Using GFN1-xTB in tblite, candidates from 8 crystals with the zinc-blende structure are calculated one after another to find an estimated Vickers hardness of 5.40 GPa, within 0.60 GPa.

For each candidate, the volume per atom is already known from earlier calculations:

<table>
<tr><th>candidate</th><th>volume per atom (Å³)</th></tr>
<tr><td>GeC</td><td>12.419</td></tr>
<tr><td>BP</td><td>11.969</td></tr>
<tr><td>SiGe</td><td>23.138</td></tr>
<tr><td>AlAs</td><td>21.681</td></tr>
<tr><td>BAs</td><td>13.057</td></tr>
<tr><td>AlP</td><td>21.499</td></tr>
<tr><td>BN</td><td>5.890</td></tr>
<tr><td>InP</td><td>26.662</td></tr>
</table>

Earlier results for crystals with the zinc-blende structure show that those with a larger volume per atom mostly have a lower estimated Vickers hardness, and this guides the choice. Starting with GeC, the calculation gives 16.39 GPa. Since the result is above the target, the next candidate has a larger volume per atom. The choice is BAs (13.057 Å³), which gives 19.48 GPa. The result for BAs moved away from the target, against the rule of thumb, so the volume per atom is not all that counts. The search continues. With the result too high, AlP is chosen for its larger volume per atom of 21.499 Å³. It yields 5.72 GPa. Thus the crystal being looked for is found after three runs.